Among 10 crystals that contain vanadium, the one with a density of 4.553 g/cm³, within 0.100 g/cm³, is sought. The density is calculated with PBEsol in VASP 6.6.1 for one candidate at a time. Before the search, the mean atomic mass of each candidate is already available, as shown in the following table.

```
candidate   structure  mean atomic mass (u)
TaNbV2O10          P4                  38.3
V3AlO6             Pm                  27.6
NbVSiC            R3m                  46.0
V12FeCoNi2       Fm-3                  52.7
ZrVCN            P3m1                  42.0
Zr2HfVN2         Amm2                  73.3
HfVO4        P2_12_12                  48.9
Nb2VN3          P-6m2                  46.5
Ti2VC2N         P-3m1                  30.8
ScTa2VO8         Imm2                  48.8
```

Candidates are selected using a trend found in earlier results for crystals that contain vanadium: those with a higher mean atomic mass mostly have a higher density.

As the first candidate, Ti2VC2N is calculated, and its density comes out as 5.497 g/cm³. The last result exceeds the target. A candidate with a lower mean atomic mass is therefore calculated: V3AlO6 (27.6 u), which yields 4.608 g/cm³. The search ends here, since this crystal reaches the target of 4.553 g/cm³ within the tolerance after two runs.